For Si5Ge3 (P-43m) we set out to find the share of Si replaced by Sb at which its lattice parameter a reaches 5.552 Å, within 0.007 Å, by calculation with PBEsol in GPAW. Only the settings 0, 5, 10 and 20 % were available for runs, and no values between them have been computed.

A first run at 0 % yielded 5.527 Å. After the first run, made at an extreme of the range, came out too low, the direction of the search was fixed, and the following run at 5 % produced 5.553 Å.

That is close enough to the target of 5.552 Å, and no further runs were needed. The runs suggest, by interpolation, that the precise value of 5.552 Å would be obtained at around 4.81 %.